Calculations with PBEsol, performed in VASP, are used to find the share of S replaced by Se that brings the volume per atom of ZnS (rock salt) to 16.023 Å³ within 0.080 Å³. The set of settings for which runs are possible is limited to 0, 16.7, 50, 83.3 and 100 %.

The first calculation, at 50 %, gives 17.104 Å³. With the value too high and the direction of change not yet known, a second setting, 83.3 %, is tried. This gives 17.922 Å³. Assuming a linear dependence between the last two points, the target would be reached at about 6 %. At 0 %, the nearest setting available, 15.823 Å³ is obtained. With the target between the values obtained at 0 % and 50 %, the next run is placed at 16.7 % and gives 16.246 Å³. The target of 16.023 Å³ lies between the results for 0 % and 16.7 %, which are neighbouring settings, but neither result is within the tolerance. The closest is 0 %, with 15.823 Å³. Linear interpolation between the two results reaches the target at about 8 %.

The calculations discussed in this section are collected below, listed in the order in which they were made.

| share replaced (%) | volume per atom (Å³) |
|---|---|
| 50 | 17.104 |
| 83.3 | 17.922 |
| 0 | 15.823 |
| 16.7 | 16.246 |